WMo2 (Fmmm): matching a target density by varying the strain along [001] under uniaxial stress

The task was to set the strain along [001] under uniaxial stress so that WMo2 (Fmmm) had a density of 13.471 g/cm³, within 0.010 g/cm³. Calculations with PBEsol in Quantum ESPRESSO answered it. We could run the calculations at 0, +1.5, +3 and +4.5 % and at no other settings.

We started at +3 %. The result was 13.314 g/cm³. So far the result was too low. It is known that stretching a crystal usually lowers its density. That pointed to +1.5 % as the next setting. The run gave 13.398 g/cm³.

We drew a straight line through the last two results. It hit the target near +0.2 %. We ran the closest setting, 0 %, and got 13.475 g/cm³. The target was 13.471 g/cm³, and this result fell within the tolerance. The search ended.

For reference, every run is listed below in the order it was made.

| strain (%) | density (g/cm³) |
|---|---|
| 3 | 13.314 |
| 1.5 | 13.398 |
| 0 | 13.475 |